### Target band gap for AlGaO3 (R-3): a search over strain along [0001] under uniaxial stress

I search for the strain along [0001] under uniaxial stress that brings the band gap of AlGaO3 (R-3) to 3.61 eV ± 0.01 eV, calculating with PBE in SIESTA 5.4.2. The settings I can compute are limited to -1.2, 0, +1.2 and +2.4 %.

I start at 0 % and obtain 3.68 eV.

This is too high. A single run does not tell me the direction, so I add a run at -1.2 % and get 3.73 eV.

Fitting a straight line to the last two runs, I expect the target near +1.7 %. The run at +1.2 %, the nearest option, gives 3.61 eV.

This meets the target within the tolerance, which ends the search after three runs.